Using PBE+D3(BJ) in GPAW, we calculate the change in volume per atom of 13 point defects in crystals that contain titanium one after the other until one of them comes within 0.20 % of -1.57 %.

We start from results that are already available. Earlier calculations give the following values of distance to the site's neighbours for the candidates.

| candidate | crystal structure | defect | mean distance to neighbours (Å) |
|---|---|---|---|
| TiSn2S6 | C2/m | Bi-doped, cell of 27 atoms | 2.731 |
| TiSnSe2S2 | P3m1 | 25% P | 2.652 |
| Hf2TiS6 | C2/m | Bi-doped, cell of 36 atoms | 2.737 |
| Ti2Sn2Te3S5 | Pm | 20% Cl | 2.763 |
| TiSn2Se4S2 | P3m1 | 12.5% Nb | 2.491 |
| TiSnS4 | P-3m1 | 6.25% As | 2.591 |
| HfTiSe2S2 | Pm | Bi-doped, cell of 24 atoms | 3.016 |
| HfTiTe2Se2 | P3m1 | Sb-doped, cell of 24 atoms | 2.840 |
| TiS3 | P2_1/m | 8.33% Cl, +0.75% biaxial strain in the (001) plane | 2.533 |
| TiAsCl | P3m1 | 25% S, −1% biaxial strain in the (0001) plane | 2.408 |
| TiPd4Te6Se4 | P3m1 | 16.7% I | 2.856 |
| TiVSe2S2 | P3m1 | 12.5% Cl | 2.500 |
| TiMoS4 | P-6m2 | P-doped, cell of 24 atoms | 2.429 |

To choose among the candidates, we relied on a trend seen in earlier results for point defects in crystals that contain titanium: a larger distance to the site's neighbours mostly comes with a larger change in volume per atom.

1. Our first candidate, TiSn2Se4S2 with 12.5% Nb, gives a change in volume per atom of -0.48 %.
2. Too high, so we move to a smaller distance to the site's neighbours. The candidate TiAsCl with 25% S has 2.408 Å and gives -1.57 %.

This crystal therefore meets the requirement, which completes the search after two runs.